This section determines the biaxial strain in the (001) plane at which Li3PO4 (Pnma) has a minimum direct gap of 6.700 eV, within 0.010 eV, using r2SCAN in VASP. Before these calculations, all structures had been relaxed with PBEsol. Calculations can only be run at -3, -2, -1 and 0 %.

A first run at 0 % results in 6.611 eV. Because the opening run already used the outermost setting and came out too low, the search could move in one direction only. The next run used −2 %, with the result 6.759 eV. The last two runs, joined by a straight line, point to about −1.2 %. Taking the nearest setting, −1 %, gives 6.693 eV. That is close enough to 6.700 eV, so the search stops after three runs.